# Density of Si5Ge3C4 (Pm) as a function of share of Ge replaced by Sn

For Si5Ge3C4 (Pm), the share of Ge replaced by Sn is varied until the density lies within 0.03 g/cm³ of 4.45 g/cm³. The density at each setting is calculated with PET-MAD-S 1.6 in UPET. Runs are available only at 0, 33.3, 66.7 and 100 %.

The search starts at 66.7 %, where the value is 4.60 g/cm³.

The result is above the target. To learn the direction, a run at 33.3 % follows, which gives 4.44 g/cm³.

This meets the target of 4.45 g/cm³ within the allowed deviation. No further runs are needed.

Between the runs, the interpolated setting for exactly 4.45 g/cm³ is about 35.4 %.